The ionisation energy of films that contain germanium: finding a match to a target

Among 11 films that contain germanium, one with an ionisation energy of 4.43 eV, within 0.06 eV, is sought. Candidates are calculated one at a time with PBE in GPAW.

For each candidate, the band gap is known from earlier calculations:

| candidate | crystal structure | film | band gap (eV) |
|---|---|---|---|
| CaAl2Ge2(11-20) | P-3m1 | 8.4 Å | 0.35 |
| Si3GeSn2(11-20) | P3m1 | 4.2 Å, H-capped | 1.96 |
| ZnGeO3(11-20) | R-3 | 7.6 Å | 1.74 |
| GePbSe2(110) | P4/mmm | 11.9 Å | 0.86 |
| Si2Ge3Sn(010) | Imm2 | 12.3 Å, H-capped | 0.60 |
| ZnGeP2(110) | I-42d | 3.9 Å | 1.33 |
| Si3Ge4Sn2C(010) | Cm | 3.9 Å | 0.66 |
| Si3Ge2(001) | C2/m | 10.7 Å, H-capped | 1.25 |
| SiGe2(100) | I-4m2 | 8.0 Å, H-capped | 1.23 |
| Si5Ge(100) | I-4m2 | 7.8 Å, H-capped | 1.21 |
| Ge2SnTe2S(010) | Cm | 8.4 Å | 0.80 |

For films that contain germanium, earlier results link a larger band gap to a higher ionisation energy in most cases, which guides the choice of candidate.

Calculated first, Si5Ge(100) gives 4.72 eV. The value is too high, so GePbSe2(110) is tried next for its smaller band gap of 0.86 eV. It gives 4.45 eV. This is the crystal that was looked for, and the search ends.